Among 11 crystals that contain silicon, the search is for one with a Debye temperature of 561.7 K within 10.0 K, using PET-OMat-S calculations in UPET, one candidate at a time. From earlier calculations, the volumes per atom of the candidates are as follows.

```
candidate	structure	volume per atom (Å³)
SiO2	P3_121	13.30
SiGe7Sn2	Imm2	25.89
TiNiSi4	R-3m	14.84
Al3Co8Si5	P1	11.25
Nb3IrSi4	Pm	15.20
Ti2SiC	Pmn2_1	12.28
Si7GeSn2C2	Cm	18.76
VW2Si5Ge	I4mm	13.71
ThRu3Si2	P6/mmm	16.57
Ag2SiTe3	Cmc2_1	31.29
IrMoSi	half-Heusler	16.73
```

The choice draws on earlier results for crystals that contain silicon: those with a larger volume per atom mostly show a lower Debye temperature.

1. For IrMoSi, the first candidate, the Debye temperature comes out as 326.1 K.
2. Too low. Next comes Al3Co8Si5, whose volume per atom is smaller, at 11.25 Å³, and its result is 605.5 K.
3. Linear estimation from the last two results suggests a volume per atom of about 12.11 Å³. With 12.28 Å³, Ti2SiC is the nearest candidate left. It yields 635.8 K.
4. Moving away from the target, the result for Ti2SiC goes against the rule of thumb, and the volume per atom is evidently not all that counts. The search goes on. Since the result is above the target, the next candidate has a larger volume per atom. The choice is Nb3IrSi4 (15.20 Å³), which gives 361.2 K.
5. From a linear estimate through the last two results, the target lies near a volume per atom of 13.07 Å³. The closest remaining candidate is SiO2, at 13.30 Å³, which gives 568.1 K.

Here the search stops, since this crystal meets the target within the tolerance.